### A worked example: pressure and the product of resistivity and mean free path of TaN (P-62m)

For TaN (P-62m), we look for the pressure that gives a product of resistivity and mean free path of 35.98 ×10⁻¹⁶ Ω m² (within 0.01 ×10⁻¹⁶ Ω m²). Calculations with r2SCAN in the unnamed code will tell us. The available settings are 0, 3, 6 and 9 GPa. No values in between can be computed here.

We start at 9 GPa. The result is 35.80 ×10⁻¹⁶ Ω m².

The first run sat at the edge of the available settings. Its result was too low, so every remaining candidate lies on one side. We try 3 GPa and get 35.97 ×10⁻¹⁶ Ω m². This is within the tolerance, and the search ends. In total we made two runs.